Tuning the in-plane stress of TaS2 (R3m) by biaxial strain in the (0001) plane

The question is at which biaxial strain in the (0001) plane the in-plane stress of TaS2 (R3m) reaches 4.9 GPa, within 0.6 GPa. I answer it with r2SCAN+rVV10 calculations in VASP. Runs are available only at -2, -1, +1 and +2 %.

The first run, at −2 %, gives −6.0 GPa.

It is known that more stretching needs more tensile stress. The value I have is too low, so I stepped to +1 % on the appropriate side and obtained 2.7 GPa.

The straight line through the last two results meets the target at about +1.8 %. At +2 %, the closest setting, the result is 5.2 GPa.

That is close enough. The answer is +2 %, with 5.2 GPa, found in three runs.